**Which of the crystals of space group Imm2 has the wanted formation energy**

Which of 13 crystals of space group Imm2 has a formation energy of -1.18 eV/atom, within 0.05 eV/atom? We calculate the formation energy with PBEsol in VASP 6.6.1, one candidate at a time.

The following table collects the mean nearest-neighbour distance of the candidates, as earlier calculations give it.

\begin{tabular}{lr}
\hline
candidate & mean nearest-neighbour distance (Å) \\
\hline
Al3GaInAs5 & 2.4784 \\
SrRu2SnO6 & 2.0532 \\
MgHfAl2O6 & 1.9047 \\
Zn2CdO3 & 2.0057 \\
Hg3SeS2 & 2.5663 \\
NiIrRuSi6 & 2.3645 \\
Ga3In2Sb3P2 & 2.4886 \\
Ti5Mo2C3N4 & 2.1071 \\
Ta3Nb2Si4C & 2.4475 \\
K3AuH4O4 & 1.5050 \\
HfMoP2 & 2.4826 \\
Al5B2P7 & 2.1780 \\
Zn3Pb2SeS4 & 2.4865 \\
\hline
\end{tabular}

Earlier results for crystals of space group Imm2 show that those with a larger mean nearest-neighbour distance mostly have a higher formation energy, and this guides the choice of the next candidate.

For SrRu2SnO6, the first candidate, the calculated formation energy is -1.48 eV/atom.

The value falls short, so the search moves to a larger mean nearest-neighbour distance. Al5B2P7, at 2.1780 Å, returns -0.38 eV/atom.

A linear estimate gives a mean nearest-neighbour distance of about 2.0872 Å. Ti5Mo2C3N4 comes nearest among the remaining candidates, with 2.1071 Å, and its result is -1.21 eV/atom.

So the search ends here, with the crystal it looks for.